Matching a required maximum gap near the Fermi level within a set of gallium-doped crystals

The aim is to find, among 10 gallium-doped crystals, one with a maximum gap near the Fermi level of 3.183 eV to within 0.100 eV. I compute the maximum gap near the Fermi level for one candidate at a time using PBEsol in VASP 6.6.1.

I start from the change in volume per atom values of the candidates, known from earlier calculations and collected in the following table.

```
candidate   crystal structure                                                               defect  change in volume (%)
HfTiO4                  I-4m2  Ga-doped, −1.6% biaxial strain in the (001) plane, cell of 30 atoms                  0.08
Si3GeO8                  Pmmm                                           Ga-doped, cell of 48 atoms                  1.70
AlCuTe2                 I-42d                                           Ga-doped, cell of 32 atoms                 -0.06
Si5Ge3                    R3m                                           Ga-doped, cell of 32 atoms                  0.42
Zn2CdHgTe4                I-4                                           Ga-doped, cell of 32 atoms                 -0.05
MgMnO3                    R-3                                           Ga-doped, cell of 40 atoms                 -0.10
Si7Ge                   P-43m                                           Ga-doped, cell of 32 atoms                  0.01
Cs2NiO2                I4/mmm                                           Ga-doped, cell of 25 atoms                  0.45
GeO2                 I4_1/amd                                           Ga-doped, cell of 30 atoms                  0.69
SnSiO4                   P2_1                                           Ga-doped, cell of 24 atoms                  2.61
```

For gallium-doped crystals, earlier results indicate that the maximum gap near the Fermi level is mostly larger where the change in volume per atom is larger. This guides my choice. For the first candidate, Ga-doped Zn2CdHgTe4, the calculation gives 0.362 eV. Too low. A crystal with a larger change in volume per atom comes next, namely Ga-doped Si3GeO8 at 1.70 %, which gives 3.750 eV. The result exceeds the target. I therefore choose Ga-doped Cs2NiO2, whose change in volume per atom is smaller at 0.45 %, and obtain 0.931 eV. Since the value is too low, the next candidate should have a larger change in volume per atom. I take Ga-doped GeO2 (0.69 %), which yields 2.434 eV. For a target of 3.183 eV, the results so far narrow the expected change in volume per atom to the interval from 0.69 % to 1.70 %. None of the untried candidates lies within this interval, and the search therefore ends without a hit. The best result, obtained for Ga-doped Si3GeO8, was 3.750 eV.